For K2SnBr6 (P4/mnc), the aim was to find the strain along [100] under uniaxial stress at which the volume per atom came to 35.68 Å³, to within 0.03 Å³. This was done by calculations with PBE, using VASP. Calculations could be performed at -1, 0, +1 and +2 %, and at these settings alone.

The first run, at +2 %, gave 35.84 Å³. The value obtained so far was too high. Since stretching a crystal usually gives it more volume, the next run used 0 %, which gave 35.51 Å³.

By a linear estimate through the last two points, the target lay at about +1.0 %. At +1 %, the nearest setting that could be used, the result was 35.67 Å³. This lay within the tolerance of the target, and the search ended there after three runs.